Finding the strain along [001] under uniaxial stress that gives ScAlN2 (Cm) the wanted minimum direct gap

At which strain along [001] under uniaxial stress does the minimum direct gap of ScAlN2 (Cm) reach 3.30 eV, within 0.05 eV? We answer this with LAK calculations in VASP 6.6.1. We take the structures from an earlier relaxation with r2SCAN. We pick the answer from -3, -1.5, 0, +1.5 and +3 %, because those are the only settings we can run.

Our first run uses -3 % and returns 2.71 eV. We begin at the edge of the range and get a value that is too low. This leaves one direction open, so we continue with -1.5 % and obtain 3.01 eV. A straight line through the last two points meets the target at roughly 0.0 %. At 0 %, the nearest setting, we get 3.31 eV. The result falls within the tolerance, and we stop after three runs.